Crystals that contain selenium: identification of a crystal with a target density

This section searches 16 crystals that contain selenium for a density of 9.7 g/cm³, within 0.2 g/cm³. Calculations are done individually with SIESTA, using LDA.

The mean atomic mass of each candidate is already known and is listed below.

```
candidate              mean atomic mass (u)
Ge2Sn2Te3Se (Pm)                      105.6
Ca4SeO3 (Pm-3m)                        35.9
NaLiSe (half-Heusler)                  36.3
ZrTeSe (P3m1)                          99.3
Cd3Te2Se (P6_3mc)                     111.9
ZrSe2 (P2_1/c)                         83.1
W4Se5S3 (P3m1)                        102.2
VSnSe4 (P-3m1)                         80.9
NbWSe2S2 (P3m1)                        83.1
V2SeS (Imm2)                           53.2
Bi3Se4 (R-3m)                         134.7
W2TeSe3 (Pmc2_1)                      122.0
Re4Te2Se3S3 (Pm)                      111.1
GeSe (NiAs type)                       75.8
Zr4Se5S3 (P3m1)                        71.3
Zn5Te4Se (Imm2)                        91.6
```

The selection uses a trend from earlier results for crystals that contain selenium: where the mean atomic mass is higher, the density is mostly higher. NbWSe2S2 is calculated first and gives 7.4 g/cm³. Since the value is below the target, W2TeSe3 is chosen next for its higher mean atomic mass of 122.0 u. It yields 9.7 g/cm³. With this result the target of 9.7 g/cm³ is met. This is the crystal sought.